Finding the strain along [001] under uniaxial stress that gives GeSnO4 (Cmmm) a target volume per atom

The aim is to find the strain along [001] under uniaxial stress that brings the volume per atom of GeSnO4 (Cmmm) to 10.592 Å³, within 0.010 Å³. Each run is a rigid-ion Morse calculation in LAMMPS. For reference, the available settings are -3, -1.5, 0, +1.5 and +3 %, and no others.

Starting at 0 %, the calculation gives 10.636 Å³. The value so far is too high. Since stretching a crystal usually gives it more volume, the next run moves to -3 %, which gives 10.487 Å³. A linear estimate based on the two most recent runs points to about -0.9 %. Running at the nearest setting, -1.5 %, gives 10.562 Å³. No setting meets the target of 10.592 Å³. The neighbouring settings -1.5 % and 0 % give results on either side of it, and both fall outside the tolerance. Of these, -1.5 % comes closest at 10.562 Å³. Interpolating linearly, the target would be reached at about -0.9 %.